Searching crystals of space group Amm2 for a target minimum direct gap

Out of 8 crystals of space group Amm2, we want one whose minimum direct gap comes to 0.662 eV, with a tolerance of 0.030 eV. The minimum direct gap is computed with vdW-DF in SIESTA 5.4.2, one candidate after another.

From earlier calculations we already know the volume per atom of every candidate. The values are collected here:

```
candidate	volume per atom (Å³)
CaHf2SnO6	14.70
Zr2HfTiSe8	28.99
ScNbPb2O6	14.86
ScTaPb2O6	14.67
SrHf2SnO6	14.83
AlB5N6	10.45
Hf2SnPbO6	15.02
Zr2HfTiO8	11.62
```

Within crystals of space group Amm2, earlier results link the two properties. Crystals with a larger volume per atom mostly have a smaller minimum direct gap, and we pick the next candidate with this in mind.

1. We start with AlB5N6, which gives 3.242 eV.
2. Since the result is too high, the next candidate should have a larger volume per atom. We take Zr2HfTiSe8 (28.99 Å³) and get 0.663 eV.

Its value is close enough to 0.662 eV, which makes it the crystal we wanted. The search took two runs.